Matching a wanted change in volume per atom in Hf2TiNb2C5 (I4mm) by changing the pressure

You want to know what pressure brings the change in volume per atom of Hf2TiNb2C5 (I4mm) to −1.45 %, give or take 0.10 %. I find out with SCAN in VASP. Keep in mind that the setup allows 2, 4, 6 and 8 GPa and nothing else.

Starting at 2 GPa, I get a value of −0.71 %. The first run was made at an extreme of the available settings, and the value obtained was too high. Only the settings on one side therefore remain, and 4 GPa is taken next. It gives −1.39 %. This meets the target −1.45 % within the tolerance, so no further runs are needed.